Calculations with PBE in VASP are used to find the biaxial strain in the (001) plane at which Mg2SiO4 (spinel) has a band gap of 5.231 eV, to within 0.020 eV. Relaxation of the structures had been carried out beforehand with PBEsol. No settings other than -3, -2, -1 and 0 % were considered in the runs.

A first run at -1 % gives 5.050 eV. With the value too low and only one run available, the direction is unknown. A second run is therefore made at -2 %, giving 5.149 eV.

A straight line through the last two runs reaches the target at about -2.8 %. The nearest available setting, -3 %, gives 5.242 eV. This is within the tolerance, and the search is ended.